The task is to pick, from 11 films that contain magnesium, a crystal whose ionisation energy is 6.19 eV, give or take 0.05 eV. Each candidate is calculated in turn with HSE06@PBE, using GPAW 26.7.0. Before these calculations, the crystal structures had been relaxed with r2SCAN.

The table below lists the band gap of each candidate, known from earlier calculations.

```
candidate         crystal structure    film  band gap (eV)
MgCd2Te2Se(010)                  Cm   4.5 Å          3.032
MgTe(10-10)                wurtzite   4.0 Å          3.672
MgGeO3(001)                    Pnma   9.9 Å          3.589
MgHgTeSe(11-20)                 R3m   6.7 Å          2.150
MgSiO3(0001)                    R-3  13.7 Å          5.406
MgGeN2(11-20)                   R3m   4.8 Å          1.806
MgInBr3(001)                   Pnma  15.1 Å          2.619
MgS2(11-20)                    R-3m   3.9 Å          2.776
MgGeP2(110)                   I-42d   8.2 Å          1.775
MgCd5SeS5(10-10)               P31m   6.2 Å          3.051
MgCdSeS(11-20)                 P3m1   4.2 Å          3.700
```

When we choose among the candidates, a pattern from earlier results helps. In films that contain magnesium, those with a larger band gap mostly also have a higher ionisation energy.

First we take MgGeO3(001), for which the ionisation energy is 8.12 eV. The result is above the target. Moving to a smaller band gap leads to MgGeP2(110), whose band gap is 1.775 eV. The calculation gives 5.84 eV. A straight line through the last two results puts the target at a band gap of about 2.053 eV. Of the candidates left, MgHgTeSe(11-20) comes nearest, with 2.150 eV, and it gives 5.78 eV. The result for MgHgTeSe(11-20) moved away from the target, against the rule of thumb. So the band gap is not all that matters here. We continue the search. Since the value is too low, a crystal with a larger band gap is chosen next. This is MgS2(11-20), with 2.776 eV, and it gives 6.33 eV. From a straight line through the two most recent results, we aim for a band gap of about 2.617 eV. The nearest candidate left is MgInBr3(001), at 2.619 eV, and the calculation gives 6.15 eV. This matches the target of 6.19 eV, so this crystal is the one we were looking for. The search took five runs.